Among 12 crystals of space group Immm, we looked for a crystal whose mean nearest-neighbour distance came to 2.313 Å, to within 0.030 Å, running vdW-DF-C09 in SIESTA for one candidate at a time.

The table below gave the mean atomic mass of each candidate, known before the search started.

```
candidate  mean atomic mass (u)
Sr2CuSO2                     50
Ba3Al2Si2                    75
Ni2Pt                       104
CuBiO2                       76
NiAsSe                       71
YIn2N3                       60
Ba3Al2In2                    99
Sr2CuS3                      56
NiAsS                        55
Ba3Al2Sn2                   100
HgPb2Se3                    142
CsO                          74
```

We relied on a trend from earlier results for crystals of space group Immm: a higher mean atomic mass mostly came with a larger mean nearest-neighbour distance.

Our first calculation was for Sr2CuS3 and gave a mean nearest-neighbour distance of 2.530 Å.

With the result above the target, we chose Sr2CuSO2, which had a lower mean atomic mass at 50 u, and got 2.196 Å.

We drew a straight line through the last two points, which hit the target at a mean atomic mass of about 52 u. The closest remaining candidate was NiAsS (55 u), and it came out at 2.294 Å.

That result met the target, and we were done after three runs.